Finding a target formation energy among crystals of space group Pa-3

Which of 8 crystals of space group Pa-3 has a formation energy of 0.19 eV/atom, within 0.03 eV/atom? We calculate the formation energy for one candidate at a time with MACE-MPA-0 in MACE.

For each candidate, earlier calculations supply the volume per atom, shown in the table that follows.

```
candidate  volume per atom (Å³)
SiP2                       15.8
IrSe2                      18.7
MnS2                       13.7
NiS2                       14.7
ReTe2                      23.2
ZrS2O6                     17.3
NbAs2                      21.8
AgAs2                      21.7
```

Earlier results for crystals of space group Pa-3 show that those with a larger volume per atom mostly have a higher formation energy. This guides the choice of the next candidate. A calculation on ZrS2O6 opens the search and returns -2.03 eV/atom. This is too low, so the next candidate has a larger volume per atom: ReTe2, at 23.2 Å³. It gives 0.18 eV/atom. This crystal is the one the search looks for, so the search ends here.